## Screening crystals of space group P1 by band gap

The aim is a crystal with a band gap of 0.54 eV, within 0.04 eV, chosen from 9 crystals of space group P1. Candidates are calculated one by one with rev-vdW-DF2 in VASP 6.6.1.

Earlier calculations give me the mean nearest-neighbour distance for each candidate, as follows.

| candidate | mean nearest-neighbour distance (Å) |
|---|---|
| Ge4Sn4SeS7 | 2.520 |
| TaNbS4 | 2.466 |
| Pd2Pt2TeSe6S | 2.424 |
| Si2Sb2Te3S3 | 2.404 |
| Sn8Se5S3 | 2.700 |
| P8TeSe11 | 2.335 |
| Re2S4Cl5 | 2.190 |
| H2SO3 | 1.174 |
| Bi3Sb3Te3Se4S2 | 2.830 |

Within crystals of space group P1, earlier results point to a trend: the mean nearest-neighbour distance and the band gap mostly move in opposite directions. I choose the next candidate with this in mind.

1. For H2SO3, the first candidate, I find 5.24 eV.
2. The result is too high. The next candidate should have a larger mean nearest-neighbour distance, so I take Ge4Sn4SeS7, with 2.520 Å, and obtain 0.99 eV.
3. Drawing a straight line through the two latest points, I expect the target at a mean nearest-neighbour distance of about 2.663 Å. I take Sn8Se5S3, at 2.700 Å, the nearest one left, and obtain 0.55 eV.

The result lies within the tolerance of the target, which makes this the crystal I wanted.